Biaxial strain in the (001) plane needed for a target strain normal to the plane of LaCuSeO (P4/nmm)

Aim: find the biaxial strain in the (001) plane at which the strain normal to the plane of LaCuSeO (P4/nmm) reaches 1.77 %, within 0.30 %. Calculations with PET-OMAD-S in UPET 0.3.1 answer this. Runs are possible only at -2, -1, +1 and +2 %.

Run 1 is at +1 %. It gives -1.02 %. The value so far is too low. Since a crystal that is stretched in a plane usually gets thinner across it, the next setting is -2 %. It gives 2.80 %. A linear estimate from the last two runs gives about -1.2 %. The run is made at -1 %, the nearest setting. Result: 1.15 %. The target 1.77 % falls between two neighbouring settings, -2 % and -1 %. Neither result is within the tolerance. The search stops here. The nearest result comes from -1 % and is 1.15 %. Interpolating linearly, the target would be reached at about -1.4 %.